To find which of 12 crystals of space group I-4 that contain arsenic has a band gap within 0.06 eV of 0.48 eV, I calculated the candidates in turn with r2SCAN, using VASP 6.6.1. The table below gives the mean atomic mass of each candidate, known before the search.

```
candidate,mean atomic mass (u)
Ga4InAs5,77
Al4As2PN,38
Cd2SiSnAs4,84
GaIn4As5,90
In4As2PN,82
GaAsS4,45
Cd2GePbAs4,101
Zn2GeSnAs4,78
ZnBeSn2As4,76
BeCdSnPbAs4,93
GaInCdSiAs4,78
MgCdSi2As4,62
```

For crystals of space group I-4 that contain arsenic, previous results suggest that a higher mean atomic mass tends to mean a smaller band gap, and I picked candidates accordingly.

The first candidate was GaIn4As5. Its band gap is 0.21 eV. Too low. Next I took In4As2PN, whose mean atomic mass is lower (82 u), and got 0.00 eV. In4As2PN went the wrong way, contrary to what I expected from its mean atomic mass. So mean atomic mass is only part of the picture, and I continued. As the last result was too low, the search moved to a lower mean atomic mass and took MgCdSi2As4 (62 u), giving 1.58 eV. The last two points, on a straight line, suggest a mean atomic mass of about 76 u. Among those left, ZnBeSn2As4 is nearest with 76 u. It came out at 0.79 eV. Too high. Next I took Zn2GeSnAs4, whose mean atomic mass is higher (78 u), and got 0.46 eV. So this is the crystal I was looking for, and I stopped after five runs.